### RbCl (CsCl type): adjusting the biaxial strain in the (110) plane to match a given band gap

Let us find the biaxial strain in the (110) plane at which RbCl (CsCl type) reaches a band gap of 5.106 eV, to within 0.005 eV. We try settings one at a time, calculating each with Quantum ESPRESSO at the PBE level. Keep in mind that the geometries come from an earlier relaxation with PBEsol. For this exercise, a calculation can be done at -1, -0.5, 0, +0.5 and +1 %, but not in between or beyond these values.

As a starting point we take +1 %, which gives 5.071 eV. We began at one end of the range and got a value below the target. The search can only continue in one direction now. Trying 0 % gives 5.144 eV. Using a linear estimate through the last two points gives about +0.52 %. The nearest setting is +0.5 %, and there the value is 5.107 eV. We are within the tolerance now, and the search stops.